At which pressure does NiPtSi2 (Pmc2_1) reach a lattice parameter c of 5.2780 Å, within 0.0060 Å? optB86b-vdW calculations in VASP answer this. The available settings are 0, 5, 10 and 15 GPa, and no others.

The run at 5 GPa comes out at 5.3528 Å. Value too high. Since pressure usually shortens the lattice parameters, next: 15 GPa, giving 5.2778 Å. This matches 5.2780 Å within the tolerance. The search ends after two runs. Interpolated, the value 5.2780 Å itself lies at about 14.97 GPa.